# Tuning the strain normal to the plane of CuAg7O4 (R-3m) by biaxial strain in the (10-10) plane

Using CHGNet 0.3.0 in the chgnet package, we looked for the biaxial strain in the (10-10) plane at which the strain normal to the plane of CuAg7O4 (R-3m) comes to −1.475 %, allowing a deviation of 0.300 %. Calculations are available only at -2, -1, +1 and +2 %, so the answer is limited to these settings.

Starting at +2 %, we obtain −3.339 %. The value so far is too low, and since a crystal that is stretched in a plane usually gets thinner across it, the next run moved to −1 %, which gave 1.545 %.

A straight line through the last two runs reaches the target at about +0.9 %. The nearest available setting is +1 %, which gives −1.593 %. The result falls within the tolerance, so no further runs are needed. In total the search took three runs.